The aim is to identify, among 12 crystals that contain magnesium, one with a formation energy of −1.0665 eV/atom within 0.0600 eV/atom. The candidates are calculated one after the other with SevenNet-l3i5 in SevenNet.

From earlier calculations, the volume per atom is known for each of the candidates. The table below gives these values.

| candidate | structure | volume per atom (Å³) |
|---|---|---|
| Ba3MgSi8 | Cmmm | 24.5 |
| MgZn5O6 | P-4m2 | 12.4 |
| MgH2SeO5 | C2/c | 11.3 |
| Ca6MgTl | R-3m | 34.6 |
| MgHgS2 | P-4m2 | 25.0 |
| Mg3Si2GeP6 | C2 | 21.7 |
| Mg2Zn5SeS6 | R3m | 21.5 |
| Y4MgScRh2 | R-3m | 23.4 |
| MgZnCd2Hg2O6 | Cm | 15.9 |
| MgCd2Hg3Te6 | P3m1 | 36.5 |
| MgZn2CdO4 | Amm2 | 14.1 |
| Ba3MgNb2O9 | P-3m1 | 14.3 |

In earlier results for crystals that contain magnesium, the formation energy mostly rises with the volume per atom, a larger volume per atom going with a higher formation energy. This trend guides the selection.

A value of −1.3078 eV/atom results for MgH2SeO5, the first candidate.

This result is too low, so a crystal with a larger volume per atom is taken next: MgZn2CdO4, with a volume per atom of 14.1 Å³. It gives −1.5826 eV/atom.

The calculation for MgZn2CdO4 leads away from the target, contrary to the rule of thumb. Other factors besides the volume per atom must be involved, and the search is resumed. To raise the result, a crystal with a larger volume per atom is required, and Mg2Zn5SeS6, with 21.5 Å³, is selected. It gives −0.9474 eV/atom.

This result is too high, so a crystal with a smaller volume per atom is taken next: MgZnCd2Hg2O6, with a volume per atom of 15.9 Å³. It gives −1.0410 eV/atom.

This crystal is therefore the one that was sought, and the search ends.